## Searching nitrogen interstitials in crystals that contain boron for a target defect formation energy

Which of 9 nitrogen interstitials in crystals that contain boron has a defect formation energy of 4.23 eV, within 0.20 eV? Candidates are calculated one at a time with PBEsol in VASP.

Earlier calculations already give the maximum shift of a host atom of every candidate, listed below.

| candidate | crystal structure | defect | max. shift of a host atom (Å) |
|---|---|---|---|
| AlBN2 | Pm | N interstitial, cell of 33 atoms | 0.86 |
| VB2 | P6/mmm | N interstitial, cell of 25 atoms | 0.18 |
| B2PN | Cm | N interstitial, cell of 37 atoms | 0.48 |
| Sc2BC2 | I4/mmm | N interstitial, −0.75% biaxial strain in the (001) plane, cell of 26 atoms | 0.79 |
| NbB2 | P6/mmm | N interstitial, cell of 25 atoms | 0.30 |
| La4B2N5 | C2/m | N interstitial, cell of 34 atoms | 0.63 |
| GaBSbN | P3m1 | N interstitial, cell of 37 atoms | 0.62 |
| MnB2 | P6/mmm | N interstitial, cell of 25 atoms | 0.25 |
| Na3BN2 | P2_1/c | N interstitial, cell of 25 atoms | 0.40 |

Guiding the choice: in earlier results for nitrogen interstitials in crystals that contain boron, those with a larger maximum shift of a host atom mostly had a lower defect formation energy.

The N interstitial in Na3BN2 is calculated first and gives 2.28 eV.

The result lies below the target, so the search moves to a smaller maximum shift of a host atom. The N interstitial in MnB2, at 0.25 Å, gives 4.87 eV.

The two most recent results, joined by a straight line, point to a maximum shift of a host atom of roughly 0.29 Å. The N interstitial in NbB2, with 0.30 Å, is the nearest remaining candidate, and its calculation gave 4.37 eV.

Close enough to 4.23 eV. This crystal is the one, found after three runs.